Let's find which of 15 crystals that contain aluminium reaches a density of 2.541 g/cm³, within 0.200 g/cm³. The density of each candidate comes from PBE in VASP, one at a time. For each candidate the mean atomic mass is already available, as listed below.

```json
[
  {"candidate": "NbAl2N3", "structure": "Cmmm", "mean atomic mass (u)": 31.5},
  {"candidate": "Ti3Al", "structure": "Cu3Au type", "mean atomic mass (u)": 42.6},
  {"candidate": "AlIn2", "structure": "I4/mcm", "mean atomic mass (u)": 85.5},
  {"candidate": "TiAl3Ni2", "structure": "P1", "mean atomic mass (u)": 41.0},
  {"candidate": "LaAl2Cl", "structure": "P6/mmm", "mean atomic mass (u)": 57.1},
  {"candidate": "Ta2AlN2", "structure": "P-4m2", "mean atomic mass (u)": 83.4},
  {"candidate": "Hf2AlN3", "structure": "P3m1", "mean atomic mass (u)": 71.0},
  {"candidate": "Al3Si2F", "structure": "P-3m1", "mean atomic mass (u)": 26.0},
  {"candidate": "AlSi11N15", "structure": "Pm", "mean atomic mass (u)": 20.2},
  {"candidate": "MgAl2Cl2", "structure": "P-3m1", "mean atomic mass (u)": 29.8},
  {"candidate": "NbAl2F3", "structure": "R-3m", "mean atomic mass (u)": 34.0},
  {"candidate": "Al4Cu", "structure": "P6/mmm", "mean atomic mass (u)": 34.3},
  {"candidate": "Al2GaAs3", "structure": "P1", "mean atomic mass (u)": 58.1},
  {"candidate": "Ca2TiAlC6N6", "structure": "Fm-3m", "mean atomic mass (u)": 19.4},
  {"candidate": "ScAl2P3", "structure": "P4mm", "mean atomic mass (u)": 32.0}
]
```

The choice is guided by earlier results for crystals that contain aluminium, in which a higher mean atomic mass mostly came with a higher density.

So we try Ca2TiAlC6N6 first, and the density is 1.773 g/cm³. We're under the target, so the next candidate should have a higher mean atomic mass. Al3Si2F has 26.0 u, and it comes out at 2.576 g/cm³. That is within the tolerance, so this crystal is the one we were looking for, found after two runs.